Finding a crystal with a target density among crystals of two elements

Out of 11 crystals of two elements, which one has a density of 6.973 g/cm³, to within 0.200 g/cm³? I calculated the candidates one by one with PBE0 in VASP 6.6.1.

Here is the mean atomic mass of every candidate, which is already available.

```
candidate     structure  mean atomic mass (u)
GaSb              I-4m2                    96
RbBr          rock salt                    83
Na2S       antifluorite                    26
SrO           rock salt                    52
PbS             WC type                   120
PtSe          rock salt                   137
KI            rock salt                    83
NaI           rock salt                    75
HfS2          CdI2 type                    81
BaTe          rock salt                   132
BeTe        zinc blende                    68
```

Earlier results for crystals of two elements suggest that a higher mean atomic mass usually goes with a higher density, and we use that to guide the choice. First up is BeTe, and its density is 5.066 g/cm³. Since the result is too low, I moved to a crystal with a higher mean atomic mass, namely GaSb (96 u), which gives 6.866 g/cm³. That is within tolerance, so this crystal is the answer to the search.